# Finding the volume per atom that gives Pd (Pm-3m) a chosen pressure

The question: at which volume per atom does the pressure of Pd (Pm-3m) reach −5.3 GPa, within 1.0 GPa? Calculations with r2SCAN in the unnamed plane-wave code answer it. Only the settings 15.735, 16.652, 18.04 and 18.734 Å³ are open to us.

We begin at 15.735 Å³. The result is 16.9 GPa.

So far the value is too high. We know that a smaller volume means a higher pressure. The search therefore moves to 18.04 Å³. The result is −4.7 GPa.

The target was −5.3 GPa. This result lies within the tolerance, so we stop after two runs.